### Finding a crystal with the wanted minimum direct gap among crystals that contain boron

Goal: find which of 13 crystals that contain boron comes to a minimum direct gap of 9.686 eV, within 0.200 eV. I ran r2SCAN in GPAW, one candidate after another. Earlier calculations already give the formation energy for all candidates. Here they are:

```
candidate         formation energy (eV/atom)
B6As (R-3m)                           -0.211
In2B3P2N3 (Cm)                        -0.130
Al2BN3 (P6_3mc)                       -1.199
In2B3N5 (Imm2)                        -0.310
B3AsP2 (Cmc2_1)                       -0.332
BAs (wurtzite)                        -0.097
AlBSbP (P3m1)                         -0.162
NaLiB2C2 (P-6m2)                      -0.302
InBP2 (P-4m2)                         -0.030
BP (wurtzite)                         -0.466
AlBP2 (P-4m2)                         -0.341
B2O3 (Cmc2_1)                         -2.523
AlBP2 (P3m1)                          -0.307
```

Earlier results for crystals that contain boron show that those with a higher formation energy mostly have a smaller minimum direct gap. I used this to guide the choice.

1. The search starts at In2B3N5, whose minimum direct gap is 1.805 eV.
2. Since the result is below the target, I picked B2O3, with a lower formation energy of -2.523 eV/atom. Its result is 9.636 eV.

This crystal fits the target within the tolerance, and I stopped the search after two runs.